### Selecting crystals that contain scandium by band gap

Among 10 crystals that contain scandium, one with a band gap of 2.808 eV within 0.100 eV is sought. HSE06 calculations in VASP treat one candidate at a time. For each candidate, the mean nearest-neighbour distance is known from earlier calculations:

| candidate | mean nearest-neighbour distance (Å) |
|---|---|
| ScAg2SbS4 (P2/m) | 2.67 |
| Sc2CuAgS4 (P222_1) | 2.42 |
| BaCaScNbO6 (R3) | 2.11 |
| ScRhTe (half-Heusler) | 2.71 |
| Sc6AsN5 (P31m) | 2.13 |
| ScN (rock salt) | 2.25 |
| Sc2CuAgO4 (P2/m) | 1.99 |
| ScInAu2S4 (P222_1) | 2.37 |
| ScInN2 (P4/nmm) | 2.24 |
| ScCuS2 (I-42d) | 2.38 |

The candidates are crystals that contain scandium. Earlier results for crystals that contain scandium indicate that a larger mean nearest-neighbour distance mostly comes with a smaller band gap, and this guides which candidate is tried.

BaCaScNbO6 comes first and gives 4.807 eV. The next candidate, ScCuS2, has a larger mean nearest-neighbour distance of 2.38 Å and gives 2.268 eV. A linear estimate through the last two points gives a mean nearest-neighbour distance of about 2.32 Å, so ScInAu2S4, at 2.37 Å, is next. It yields 2.324 eV. The next candidate, ScN, has a smaller mean nearest-neighbour distance of 2.25 Å and gives 0.898 eV. The result for ScN moved away from the target, against the rule of thumb, so the mean nearest-neighbour distance is not all that counts. The search continues. The next candidate, Sc6AsN5, has a smaller mean nearest-neighbour distance of 2.13 Å and gives 2.759 eV. This matches the target of 2.808 eV within the tolerance, so the crystal is the one looked for.